Searching over the biaxial strain in the (001) plane for a wanted mean nearest-neighbour distance of HfTiO4 (I-4m2)

We vary the biaxial strain in the (001) plane for HfTiO4 (I-4m2). The goal is a mean nearest-neighbour distance of 1.997 Å, within 0.001 Å. The calculations use PET-OMat-S in UPET. The runs are limited to -1, 0, +1 and +2 %.

We start at 0 %. The result is 1.999 Å.

The last result was too high. The next step follows from the fact that stretching a crystal usually moves its atoms apart. We therefore try -1 %. The run gives 1.993 Å.

The settings -1 % and 0 % sit next to each other, and 1.997 Å lies between their results. The tolerance is not met by either. The nearest result is 1.999 Å, from 0 %. A straight line through both results crosses 1.997 Å at about -0.3 %.